The question is which biaxial strain in the (0001) plane brings the band gap of HfS2 (CdI2 type) to 0.660 eV within 0.010 eV. I calculate this with r2SCAN in Quantum ESPRESSO. The crystal structures had been relaxed with PBE+D3(BJ) before these calculations. Only the settings -3, -2, -1 and 0 % can be calculated here.

My first run is at −2 % and yields 0.814 eV. That is too high, and from one run I cannot tell which way to go, so I make a second run at −3 %. It gives 0.666 eV. That is close enough to the target of 0.660 eV, and the search ends here.